Which of 14 crystals that contain carbon has a density of 5.447 g/cm³ within 0.400 g/cm³? To answer this, candidates were calculated one after another using PBEsol as implemented in Quantum ESPRESSO.

The table below lists the candidates together with their mean atomic mass, which is known in advance.

```json
[
  {"candidate": "Ta3Nb3CN5", "structure": "P4mm", "mean atomic mass (u)": 75},
  {"candidate": "YB2C2", "structure": "P4/mbm", "mean atomic mass (u)": 27},
  {"candidate": "Cr6Cu2CN", "structure": "Fm-3m", "mean atomic mass (u)": 47},
  {"candidate": "Sc4C3", "structure": "R-3m", "mean atomic mass (u)": 31},
  {"candidate": "Ti2CrWC4", "structure": "R-3m", "mean atomic mass (u)": 47},
  {"candidate": "Si3PbC4", "structure": "P3m1", "mean atomic mass (u)": 42},
  {"candidate": "Cr2GaC", "structure": "P6_3/mmc", "mean atomic mass (u)": 46},
  {"candidate": "Ta4W4SiCN4", "structure": "C222", "mean atomic mass (u)": 111},
  {"candidate": "Ti3AlC2", "structure": "P6_3/mmc", "mean atomic mass (u)": 32},
  {"candidate": "Nb5Al2C3", "structure": "R-3m", "mean atomic mass (u)": 55},
  {"candidate": "HfTa3C4", "structure": "P4/mmm", "mean atomic mass (u)": 96},
  {"candidate": "TiAl2Mo3C2", "structure": "P3m1", "mean atomic mass (u)": 52},
  {"candidate": "Si3Sn4C", "structure": "P3m1", "mean atomic mass (u)": 71},
  {"candidate": "MoSiC2", "structure": "R3m", "mean atomic mass (u)": 37}
]
```

Among crystals that contain carbon, a higher mean atomic mass has in earlier results mostly gone with a higher density. The selection of candidates was guided accordingly. We began with Cr2GaC, obtaining a density of 7.179 g/cm³. As the result exceeds the target, we turned to Ti3AlC2, whose mean atomic mass is lower (32 u). The calculated value is 4.334 g/cm³. From the last two results, a linear estimate gives a mean atomic mass of approximately 37 u. Among the candidates not yet calculated, MoSiC2 (37 u) is nearest, and its value is 5.365 g/cm³. The target of 5.447 g/cm³ is met by MoSiC2, at 5.365 g/cm³, after three runs in total.